We want the pressure at which TaMo7 (C2/m) has a lattice parameter b of 8.896 Å, give or take 0.008 Å. To find it we run r2SCAN calculations with GPAW. What we have to work with is a fixed set of settings, namely 0, 4, 8 and 16 GPa.

The first run is at 16 GPa, and it comes out at 8.806 Å. The value so far is too low, and since pressure usually shortens the lattice parameters, the next setting to try is 8 GPa, which gives 8.880 Å. We're heading in the right direction, just not far enough yet. Going on to 0 GPa gives 8.963 Å. The target is somewhere between 0 GPa and 8 GPa. We pick 4 GPa, which lies between them, and that gives 8.920 Å. No available setting reaches the target. Between 4 GPa and 8 GPa, which are neighbours, the results straddle 8.896 Å without either landing within the tolerance. The closer result belongs to 8 GPa, at 8.880 Å, and if we draw a straight line between the two points, the target falls at about 6.4 GPa.